At which share of O replaced by S does the density of WO3 (P6/mmm) come to 5.7 g/cm³, within 0.1 g/cm³? I answered this with calculations using PET-MAD-S 1.6 in UPET. Only 0, 33.3, 66.7, 77.8 and 100 % can be used as settings.

At 66.7 %, the first calculation yields 4.9 g/cm³. The first result lies below the target. To find out which way to go, I made a second run at 0 % and obtained 6.5 g/cm³. A linear estimate from the last two points gives about 33 %, so I chose the nearest available setting, 33.3 %. This yields 5.7 g/cm³. This is within the tolerance of the target, so I stopped the search here.